**Band gap of LaFeSb2O6 (R3) as a function of pressure**

Aim: find the pressure at which LaFeSb2O6 (R3) has a band gap of 0.93 eV, within 0.02 eV. Method: PBEsol, run in GPAW. The available settings are 0, 2.5, 5 and 7.5 GPa, and no others.

The first run, at 0 GPa, gives 1.09 eV. 2.5 GPa comes next and gives 0.93 eV. The opening run, made at the end of the range, came out too high, which left only one direction to search. That is within the tolerance, so the search ends here.